Tuning the mean nearest-neighbour distance of Ga2InP3 (I-4m2) by biaxial strain in the (110) plane

This section determines, by PET-OMat-S calculations in UPET 0.3.1, the biaxial strain in the (110) plane for which the mean nearest-neighbour distance of Ga2InP3 (I-4m2) is 2.4328 Å, within 0.0010 Å. Results may be obtained at 0, +0.75, +1.5 and +2.25 %, but not at intermediate or other settings.

The initial run is made at 0 % and gives 2.4259 Å. At this stage the result was too low. It is known that stretching a crystal usually moves its atoms apart. Accordingly, the search moved to +1.5 %, where the calculated value was 2.4389 Å. A straight line through the last two runs reaches the target at about +0.80 %. The nearest available setting, +0.75 %, gives 2.4324 Å. This satisfies the tolerance. In total the search comprised three runs.

In order of execution, the runs were as follows.

\begin{tabular}{lr}
\hline
strain (\%) & mean nearest-neighbour distance (Å) \\
\hline
0 & 2.4259 \\
1.5 & 2.4389 \\
0.75 & 2.4324 \\
\hline
\end{tabular}